We look for a crystal with a minimum direct gap of 6.35 eV, within 0.20 eV, among 11 single layers, calculating one candidate after another with HSE06+D3 in VASP 6.6.1. Here are the candidates alongside their mean nearest-neighbour distance, as found in earlier calculations.

```
candidate,mean nearest-neighbour distance (Å)
Al2Si4O11,1.627
WMoS4,2.387
CaCl2O4,1.681
MgCl2,2.501
ZrHf4S10,2.536
SiTe2,2.509
Sn4TeS7,2.590
SbS2,2.280
SiS,2.144
Bi2Te3,3.082
In2TeSe,2.739
```

Among single layers, a larger mean nearest-neighbour distance has usually gone together with a smaller minimum direct gap. That pattern steers the search.

Beginning with Sn4TeS7, we obtain a minimum direct gap of 1.62 eV. That is too low, so the next candidate should have a smaller mean nearest-neighbour distance: Al2Si4O11, with 1.627 Å. It gives 6.29 eV. This crystal is the one the search set out to find.